This search aims to find which of 12 crystals that contain nitrogen reaches a refractive index of 2.085, to within 0.020. The calculations use r2SCAN in the unnamed plane-wave code, one crystal after another. The geometry of each crystal came from an earlier relaxation with PBEsol, a method other than the one used for the values here.

The table below gathers the minimum direct gap of each candidate, taken from earlier calculations.

<table>
<tr><th>candidate</th><th>structure</th><th>minimum direct gap (eV)</th></tr>
<tr><td>Si3Ge3N8</td><td>Pm</td><td>3.9</td></tr>
<tr><td>GaAlN2</td><td>P3m1</td><td>3.2</td></tr>
<tr><td>Si3Ge3N8</td><td>P-6</td><td>3.7</td></tr>
<tr><td>Ge3N4</td><td>I-43d</td><td>2.4</td></tr>
<tr><td>MgGeN2</td><td>R-3m</td><td>3.5</td></tr>
<tr><td>AlB2N3</td><td>P3m1</td><td>5.4</td></tr>
<tr><td>Zr3Si3N8</td><td>P-6</td><td>2.5</td></tr>
<tr><td>ScB2N3</td><td>P3m1</td><td>1.7</td></tr>
<tr><td>GaN</td><td>wurtzite</td><td>2.3</td></tr>
<tr><td>Hf3Si3N8</td><td>P-6</td><td>2.8</td></tr>
<tr><td>ZrSi2N4</td><td>R3m</td><td>2.6</td></tr>
<tr><td>Ca2VN3</td><td>C2/c</td><td>2.1</td></tr>
</table>

The choice is guided by a trend seen in earlier results for crystals that contain nitrogen: those with a larger minimum direct gap mostly have a lower refractive index. First in line is ZrSi2N4, with a calculated refractive index of 2.661. Since the value is above the target, the search moves to a crystal with a larger minimum direct gap, namely Si3Ge3N8 (Pm) (3.9 eV), which gives 2.092. With that, the target of 2.085 is met within the tolerance, and the search has found its crystal after two runs.